## Screening crystals of space group R3 that contain oxygen for a target density

Calculations with PBE in VASP 6.6.1 were run on one candidate at a time to find which of 10 crystals of space group R3 that contain oxygen had a density of 7.550 g/cm³, within 0.200 g/cm³.

Each candidate is listed below with its mean atomic mass, which was known before the search.

| candidate | mean atomic mass (u) |
|---|---|
| MgSO | 24.1 |
| LaTiBi2O6 | 70.1 |
| ScIn3O6 | 48.5 |
| Ni2CuTeO6 | 40.5 |
| Fe2SnPbO6 | 53.4 |
| RbNiP3O9 | 27.2 |
| MgZnSn2O6 | 42.3 |
| Sc2SnPbO6 | 51.2 |
| NaLiMgC2O6 | 15.8 |
| Pt3TeO6 | 80.9 |

Among crystals of space group R3 that contain oxygen, a higher mean atomic mass had mostly gone with a higher density in earlier results, and the choice was guided by this.

Starting with MgSO, the result was 2.909 g/cm³. To bring the value up toward the target, LaTiBi2O6 was taken next for its higher mean atomic mass of 70.1 u. The result was 7.639 g/cm³. Its result lay close enough to the target of 7.550 g/cm³, so this was the crystal that was looked for.